We look for the biaxial strain in the (0001) plane at which InAlN2 (P3m1) has a minimum direct gap of 1.340 eV, within 0.006 eV. All runs use r2SCAN in VASP 6.6.1. Runs are possible only at -1.6, -0.8, 0, +0.8 and +1.6 %.

At 0 %, the first run gives 1.377 eV. Too high. One point gives no direction, so the second run is at -1.6 %, giving 1.298 eV. By a straight line through the last two points, the target lies near -0.75 %. At -0.8 %, the closest available, the result is 1.342 eV. That lies within tolerance of the target of 1.340 eV. The search ends after three runs.